Which biaxial strain in the (0001) plane gives GeSb2S4 (R-3m) a density of 4.609 g/cm³, to within 0.005 g/cm³? This is determined by calculations with r2SCAN+rVV10 in the unnamed plane-wave code. Calculations are limited to -1, -0.5, 0, +0.5 and +1 %.

Starting at 0 % gives 4.662 g/cm³. Because stretching a crystal usually lowers its density, a value that is too high calls for a move toward +0.5 %. That run gives 4.636 g/cm³. A straight line through the last two runs reaches the target at about +1.02 %. The nearest available setting is +1 %, which gives 4.612 g/cm³. This is within the tolerance, and the search ends after three runs.